Matching a wanted band gap within crystals of space group Imm2

Here 9 crystals of space group Imm2 are checked one at a time for a band gap of 1.2 eV, to within 0.2 eV, using PBE0@PBE in GPAW 26.7.0. The geometries used here had been relaxed with LDA first.

For guidance, here is the known mean atomic mass of each candidate.

| candidate | mean atomic mass (u) |
|---|---|
| Al4GaAs5 | 55.2 |
| Li2Bi2Se3S | 87.6 |
| SrCaSn2O6 | 46.1 |
| ZnCdHgS3 | 79.1 |
| AlIn2SbAs2 | 88.0 |
| Al3Sb2As | 66.6 |
| SrCaHf2O6 | 58.1 |
| Al4GaP5 | 33.3 |
| SrCaZr2O6 | 40.6 |

Earlier results for crystals of space group Imm2 show that those with a higher mean atomic mass mostly have a smaller band gap. We use this to choose the next candidate. The first candidate is Al3Sb2As. Its band gap comes out at 2.2 eV. That is above the target. A crystal with a higher mean atomic mass should help, so ZnCdHgS3 (79.1 u) is next, giving 2.4 eV. This time the mean atomic mass misled, and the result for ZnCdHgS3 moved away from the target. The search goes on. Since the result is too high, we turn to AlIn2SbAs2, which has a higher mean atomic mass (88.0 u). It gives 1.3 eV. This is the crystal we were looking for, so the search stops here.